The objective was a density of 6.6 g/cm³, within 0.1 g/cm³, from one of 12 crystals that contain cobalt. Candidates were calculated one after another in VASP 6.6.1 with PBEsol. The mean atomic mass was known for each candidate in advance:

```
candidate             mean atomic mass (u)
CoCu (P3m1)                             61
CoCu2Ag3Sn2 (R3m)                       93
Ti2Al2CoNiRh2 (Cmmm)                    59
Co9Ni2Pt (P4/mmm)                       70
BaYCoCuO5 (P4mm)                        48
CoCu2AuSn4 (P2/m)                      107
Al6CoPtRh4 (P4/mmm)                     69
InCoSn2 (P-6m2)                        103
CoRu (WC type)                          80
Co2Ni3PdRu2 (Pmm2)                      75
Co2SbP (P-6m2)                          68
ZrCo6Ge5Sn (P-6m2)                      71
```

The choice was guided by earlier results for crystals that contain cobalt, among which a higher mean atomic mass mostly went with a higher density.

The initial candidate, InCoSn2, yielded a density of 7.9 g/cm³.

With the result too high, the search moved to a lower mean atomic mass: CoCu2Ag3Sn2 (93 u), which gave 9.7 g/cm³.

CoCu2Ag3Sn2 did not follow the rule of thumb: its result moved away from the target. The mean atomic mass alone was therefore not decisive, and further candidates were calculated. Since the value exceeded the target, Ti2Al2CoNiRh2 was chosen for its lower mean atomic mass of 59 u. The result was 7.5 g/cm³.

The value was above the target. BaYCoCuO5 followed, with a lower mean atomic mass of 48 u, and yielded 6.6 g/cm³.

The result met the target of 6.6 g/cm³ within the tolerance, so this was the crystal being sought.